Out of 11 crystals that contain zirconium, one is sought whose formation energy equals -2.395 eV/atom within 0.100 eV/atom. The formation energy is computed candidate by candidate with optB86b-vdW in VASP. Earlier calculations give the volume per atom of each candidate. The values are listed below.

| candidate | volume per atom (Å³) |
|---|---|
| ZrTi2N3 (I4/mmm) | 10.5 |
| ZrC (rock salt) | 12.9 |
| Zr2HfN3 (I4/mmm) | 11.8 |
| ZrGeO4 (R-3m) | 10.2 |
| ZrNbO4 (R-3m) | 10.6 |
| ZrTe (NiAs type) | 23.7 |
| ZrNbO4 (P-4m2) | 10.9 |
| ZrHfRe2Si2 (Amm2) | 15.9 |
| ZrN (rock salt) | 12.0 |
| ZrHfSi4 (F222) | 16.3 |
| ZrTaW (Imma) | 19.2 |

For crystals that contain zirconium, those with a larger volume per atom have mostly shown a higher formation energy in earlier results. The choice of the next candidate follows this pattern.

1. ZrTaW is calculated first. The result is -0.067 eV/atom.
2. The target lies below this value. The next crystal should have a smaller volume per atom, and ZrGeO4, at 10.2 Å³, is chosen. Its result is -2.387 eV/atom.

With this result the sought crystal is found. The search is complete.